Goal: which of 13 crystals that contain germanium has a formation energy of −0.7151 eV/atom, within 0.0300 eV/atom? Formation energy calculated one candidate at a time, with PBE in SIESTA 5.4.2. Mean atomic mass is already known for every candidate. Listed below.

```
candidate	structure	mean atomic mass (u)
Pd2SiGe	P4mm	78.4
Co2SiGe	P2_1	54.6
SiGe3S8	C2	41.9
GeTe	R3m	100.1
GaFe3Mo3Ge	Pm	74.7
Ge2SeSO6	Pm	35.2
HfSiGe	F222	93.1
NiPdPt4Ge3	Pm	129.3
ZrWGe2	P-6m2	105.1
GeSn2S3	P-3m1	67.7
Si2GeN4	Pm	26.4
GeSe2O6	P2_1/c	36.3
YMn6Ge2Sn4	P6/mmm	79.9
```

Earlier results on crystals that contain germanium: mean atomic mass and formation energy mostly rise together. A higher mean atomic mass usually means a higher formation energy. This guides which candidate to try.

1. Run 1 is Ge2SeSO6. Its formation energy comes out at −0.8343 eV/atom.
2. This is below the target, so a crystal with a higher mean atomic mass is next: Co2SiGe, with 54.6 u. It gives −0.3418 eV/atom.
3. From the last two results, a straight line points to a mean atomic mass of about 39.9 u. Ran SiGe3S8 (41.9 u): −0.3505 eV/atom.
4. Over target, so lower mean atomic mass next. Candidate GeSe2O6, mean atomic mass 36.3 u. Result: −0.7056 eV/atom.

So this crystal meets the target of −0.7151 eV/atom. Search finished after four runs.